## Matching a required band gap within a set of crystals of space group Pnma

The objective was a band gap of 1.915 eV, within 0.060 eV, from one of 12 crystals of space group Pnma. Candidates were calculated one after another in VASP 6.6.1 with PBE+D3(BJ).

The formation energy of each candidate was already known from earlier calculations and is listed below.

| candidate | formation energy (eV/atom) |
|---|---|
| Sb2SeS2 | -0.34 |
| As2S3 | -0.20 |
| CuSbS2 | -0.33 |
| CuSbSe2 | -0.18 |
| BiSBr | -0.73 |
| SbSeBr | -0.55 |
| SbSBr | -0.62 |
| BiSCl | -0.79 |
| MoTeSe | -0.37 |
| CuSbTe2 | -0.02 |
| BiSbSe3 | -0.33 |
| SbSI | -0.54 |

Previous results for crystals of space group Pnma had shown that a higher formation energy was mostly accompanied by a smaller band gap, and the next pick was based on this.

The search started with Sb2SeS2, which gave 0.936 eV. The value was below the target. BiSBr followed, with a lower formation energy of -0.73 eV/atom, and yielded 1.902 eV. This crystal matched the requirement, and the search ended after two runs.